# Films with (100) faces that contain arsenic: crystal with a given net spin moment per atom

Of 8 films with (100) faces that contain arsenic, one with a net spin moment per atom of 0.79 μB, within 0.01 μB, is sought. Each candidate is calculated in turn with r2SCAN in VASP 6.6.1. The crystal structures were relaxed beforehand with PBE.

The density of states near the Fermi level of each candidate is known from earlier calculations:

<table>
<tr><th>candidate</th><th>crystal structure</th><th>film</th><th>DOS within 0.2 eV of the Fermi level (states/eV per atom)</th></tr>
<tr><td>Fe2As(100)</td><td>P4/nmm</td><td>9.2 Å</td><td>0.73</td></tr>
<tr><td>SrFe2As2(100)</td><td>I4/mmm</td><td>7.9 Å</td><td>0.48</td></tr>
<tr><td>YMnAs2(100)</td><td>P4/nmm</td><td>3.9 Å</td><td>0.63</td></tr>
<tr><td>LiFeAs(100)</td><td>P4/nmm</td><td>7.6 Å</td><td>0.45</td></tr>
<tr><td>CeAsS(100)</td><td>P4/nmm</td><td>3.9 Å</td><td>0.46</td></tr>
<tr><td>Na2GaFe2As(100)</td><td>–</td><td>8 Å, Ga at the surface</td><td>0.35</td></tr>
<tr><td>NaFeAs(100)</td><td>–</td><td>8 Å, As at the surface</td><td>0.54</td></tr>
<tr><td>Na2Fe2SnAs(100)</td><td>–</td><td>8 Å, Sn at the surface</td><td>0.50</td></tr>
</table>

The choice is guided by earlier results for films with (100) faces that contain arsenic, in which those with a higher density of states near the Fermi level mostly also have a larger net spin moment per atom.

1. The first candidate is NaFeAs(100). Its net spin moment per atom: 0.84 μB.
2. Too high, so a crystal with a lower density of states near the Fermi level is next: Na2Fe2SnAs(100), with density of states near the Fermi level 0.50 states/eV per atom. It gives 0.88 μB.
3. The result for Na2Fe2SnAs(100) moved away from the target, against the rule of thumb. So density of states near the Fermi level is not all that counts. The search continues. Since the last result is too high, the next candidate has a lower density of states near the Fermi level: SrFe2As2(100), at 0.48 states/eV per atom, giving 1.11 μB.
4. With SrFe2As2(100), the result moved away from the target. The rule of thumb fails here, so density of states near the Fermi level is not the only factor. The search continues. Since the last result is too high, the next candidate has a lower density of states near the Fermi level: LiFeAs(100), at 0.45 states/eV per atom, giving 0.80 μB.

The target is 0.79 μB, and this crystal meets it. Total: four runs.